Here we search for the share of Hf replaced by Zr that brings the density of Ba2CaHf3O9 (Amm2) to 7.64 g/cm³, to within 0.10 g/cm³. Each trial is a calculation with SevenNet-l3i5 in SevenNet. Only 0, 33.3, 66.7 and 100 % are available as settings for the runs, and any answer must be chosen from among them.

Our first calculation, at 66.7 %, yields 6.07 g/cm³.

That lies below the target, and one run alone cannot tell us the direction. A second run at 0 % gives 7.57 g/cm³.

That result is close enough to the target, 7.64 g/cm³, and the search ends after two runs.